We search for the pressure at which the density of Ti3Al2Mo3C4 (P-3m1) reaches 6.190 g/cm³ within 0.020 g/cm³, using PBEsol calculations in GPAW 26.7.0. The available settings are limited to 0, 4, 8 and 12 GPa.

Our starting point is 0 GPa, with a result of 6.009 g/cm³. We know that pressure raises the density. As the present value is too low, the search continues with 4 GPa and obtains 6.126 g/cm³.

From a straight line through the two most recent runs, the target lies at roughly 6.2 GPa. At 8 GPa, the closest available setting, we find 6.235 g/cm³. None of the available settings gives a result within the tolerance. The results for the neighbours 4 GPa and 8 GPa enclose the target of 6.190 g/cm³, and 8 GPa lies nearest with 6.235 g/cm³. Interpolating linearly between them gives roughly 6.3 GPa for the target.